## Finding the share of I replaced by Br at which GeI2 (single layer) reaches a target lattice parameter a

The question addressed here is which share of I replaced by Br brings the lattice parameter a of GeI2 (single layer) to 4.0739 Å, to within 0.0100 Å, and it is answered by a series of PET-OMAD-S calculations with UPET 0.3.1. The setup permits computations at 0, 37.5, 50, 75 and 100 %, and no further settings are included in the series.

At 37.5 %, the starting point of the search, the result is 4.1093 Å. The first value is above the target, and to learn which direction to take, we perform a second run at 50 %, where the result is 4.0698 Å. The target of 4.0739 Å is thus met within the tolerance, which concludes the search. If the runs are interpolated, the setting at which the value is exactly 4.0739 Å comes to about 48.7 %.